The task is to find, among 10 crystals that contain tantalum, a crystal whose formation energy is -0.6166 eV/atom to within 0.1000 eV/atom. Each candidate is calculated separately using VASP 6.6.1 with PBEsol. Earlier calculations already provide the mean nearest-neighbour distance of each candidate. I list these values here.

| candidate | structure | mean nearest-neighbour distance (Å) |
|---|---|---|
| TaNbAl2O8 | Immm | 1.94 |
| Ta3Mo | P2/m | 2.77 |
| Ta2Nb3As5 | C2/m | 2.59 |
| TaAlO4 | I-4m2 | 1.93 |
| Ta4CN3 | Fmm2 | 2.21 |
| TaNbO5 | Pm | 1.92 |
| Ta5Nb | Pmm2 | 2.69 |
| TaNbO5 | C2/m | 1.93 |
| TaReTe2S2 | Imm2 | 2.50 |
| Zr2TaNb2N5 | R3m | 2.21 |

I used a trend from earlier results for crystals that contain tantalum. Those with a larger mean nearest-neighbour distance mostly also have a higher formation energy.

1. Starting with TaNbO5 (C2/m), I get -2.8247 eV/atom for the formation energy.
2. Since the result is too low, I moved to TaReTe2S2, whose mean nearest-neighbour distance is larger at 2.50 Å. The result is -0.5767 eV/atom.

With this result, I have found the crystal I was looking for, after two runs.